### Setting the volume per atom of ZrTi6C2N5 (Cm) by varying the strain along [010] under uniaxial stress

The aim here is to find the strain along [010] under uniaxial stress at which the volume per atom of ZrTi6C2N5 (Cm) comes to 10.158 Å³, within 0.009 Å³. Each step is a PET-OMat-S calculation run in UPET. Since calculations could be done at -3, -2, -1 and 0 % only, the question must be answered among these values.

A first calculation at 0 % yields 10.213 Å³. −2 % is the next choice: the value is too high, and stretching a crystal usually gives it more volume. It yields 10.098 Å³.

From a straight line through the two latest points, the target should lie at roughly −1.0 %. A run at −1 %, the nearest setting to this, yields 10.156 Å³. This lies within the tolerance, so 10.158 Å³ counts as reached after three runs in total.